Problem: find the strain along [111] under uniaxial stress at which the mean nearest-neighbour distance of NaLiS (half-Heusler) reaches 2.653 Å within 0.001 Å. The mean nearest-neighbour distance is calculated with rSCAN in GPAW. Runs can be performed at 0, +0.8, +1.6 and +2.4 %, and at no other setting.

Starting at 0 %, the result is 2.675 Å. An extreme setting was used first and gave a value above the target. The search is thus confined to the settings on the opposite side, of which +0.8 % is taken next. It yields 2.669 Å. Assuming a straight line through the last two results, the target lies near +2.93 %. The run is made at the closest available setting, +2.4 %, and gives 2.653 Å. The result lies within the tolerance, so the search ends here.